Looking through crystals that contain cadmium for the right Debye temperature

Among 10 crystals that contain cadmium, I looked for one with a Debye temperature of 245.3 K, within 5.0 K, calculating one at a time with Stillinger-Weber in LAMMPS 22 Jul 2025.

Here is the mean nearest-neighbour distance for each candidate, taken from earlier calculations:

```
candidate    structure  mean nearest-neighbour distance (Å)
ZnCd3Te4            Pm                               2.7252
Zn2CdTe3            Cm                               2.6636
Cd3HgSe2S2        Pmm2                               2.5659
ZnCd3SeS3         Amm2                               2.4543
ZnCd2S3           P3m1                               2.4261
Cd2TeS          Pmn2_1                               2.5941
Zn2Cd2Se3S          Pm                               2.4490
Zn3CdTe2SeS       Amm2                               2.4968
Cd3TeSeS            Cm                               2.5973
CdHgTeS            R3m                               2.6004
```

Earlier results for crystals that contain cadmium show that those with a larger mean nearest-neighbour distance mostly have a lower Debye temperature, so I used that to guide the choice.

The first candidate was CdHgTeS, and its Debye temperature came out as 190.0 K.

Since the result was too low, I moved to a crystal with a smaller mean nearest-neighbour distance, Zn3CdTe2SeS (2.4968 Å), and got 264.8 K.

The value was above the target. Going to a larger mean nearest-neighbour distance meant Cd3HgSe2S2, at 2.5659 Å, which gave 256.3 K.

With the result too high, Cd2TeS came next because of its larger mean nearest-neighbour distance (2.5941 Å). It gave 240.7 K.

This one fits, and the search ended after four runs.